At what pressure does HfGeO4 (P-4m2) reach a density of 8.502 g/cm³, to within 0.040 g/cm³? Calculations with PET-OMat-S+D3(BJ) in UPET 0.3.1 answer this. Any answer must be taken from the settings that can actually be run, which are 0, 4, 8 and 16 GPa.

The search begins with a run at 0 GPa, giving 8.194 g/cm³.
So far the result is too low, and we know that pressure raises the density. That points to 4 GPa as the next setting. It gives 8.398 g/cm³.
Right direction, not far enough: the next run goes on to 8 GPa and gives 8.580 g/cm³.
The search ends without a match. 4 GPa and 8 GPa are adjacent settings whose results bracket 8.502 g/cm³, yet both fall outside the tolerance. 8 GPa comes closest, giving 8.580 g/cm³. Interpolating linearly between them puts the target at roughly 6.3 GPa.